In this example we wanted to know at which pressure the change in volume per atom of GaInSbAs (Cm) reached -1.8 %, within 0.1 %. We answered this with PBEsol calculations in VASP 6.6.1. We restricted ourselves to 0.5, 1, 1.5 and 2 GPa, because no calculations could be carried out at any other setting.

We started at 2 GPa and got -3.5 %. We had started at one end of the range, and the result there was already too low. Because no setting lay further out on that side, the search could only continue in the other direction. The next run used 1 GPa and returned -1.8 %. The value lay within the tolerance, and the search was complete after two runs.